## Finding the pressure that sets the mean nearest-neighbour distance of Ga4InP5 (R3m)

Target: a mean nearest-neighbour distance of 2.392 Å ± 0.001 Å for Ga4InP5 (R3m). Setting varied: pressure. Method: CHGNet 0.3.0 in the chgnet package. Runs are available only at 0, 0.5, 1 and 1.5 GPa.

At 0 GPa, the starting point, the result is 2.396 Å. The last result is too high. Given that pressure usually brings the atoms closer together, the search continues with 1 GPa. The result there is 2.388 Å. From the last two runs, a straight line places the target at roughly 0.50 GPa, so the nearest available setting, 0.5 GPa, is run next and gives 2.392 Å. The result matches the target of 2.392 Å within the tolerance, so the search stops after three runs.